Tuning the volume per atom of B3Sb2As (Imm2) by biaxial strain in the (001) plane

We looked for the biaxial strain in the (001) plane at which the volume per atom of B3Sb2As (Imm2) comes to 16.07 Å³, allowing a tolerance of 0.03 Å³. Each run used PBEsol in VASP 6.6.1. Bear in mind that we can only look at -1.5, -0.75, 0, +0.75 and +1.5 %, since those are the settings for which runs can be done here.

A first calculation at 0 % yields 16.42 Å³. The value so far is too high. Since stretching a crystal usually gives it more volume, the next setting to try is -1.5 %, which gives 16.07 Å³. This is within the tolerance of the target, so the search stops here after two runs.